Determination of the strain along [100] under uniaxial stress at which HfO2 (P4_2/nmc) attains a given volume per atom

The question to be answered is at which strain along [100] under uniaxial stress the volume per atom of HfO2 (P4_2/nmc) reaches 10.901 Å³, within 0.005 Å³. It is answered by calculations with PBEsol in the unnamed plane-wave code. Only a limited set of settings is available for the calculations, namely -1.6, -0.8, 0, +0.8 and +1.6 %.

The search is begun at 0 %, where 10.955 Å³ is found. It is known that stretching a crystal usually gives it more volume. With the current value too high, the setting is therefore moved to -0.8 %, and 10.929 Å³ is obtained.

Drawing a straight line through the two most recent results places the target at about -1.66 %. The calculation is carried out at -1.6 %, the setting closest to this, giving 10.904 Å³. The result agrees with the target within the tolerance, so the search is stopped after three runs.